For InTe (I4/mcm), we search for the biaxial strain in the (100) plane that gives a volume per atom of 32.430 Å³, within 0.040 Å³. Each run uses r2SCAN+SOC in the unnamed code. We pick the answer from -2.4, -1.6, -0.8 and 0 %, because those are the only settings we can run.

We begin with −1.6 %, which gives 32.712 Å³. So far the result is too high. We know that stretching a crystal usually gives it more volume, so the next run uses −2.4 % and gives 32.431 Å³. This lies within the tolerance, so the search stops here after two runs.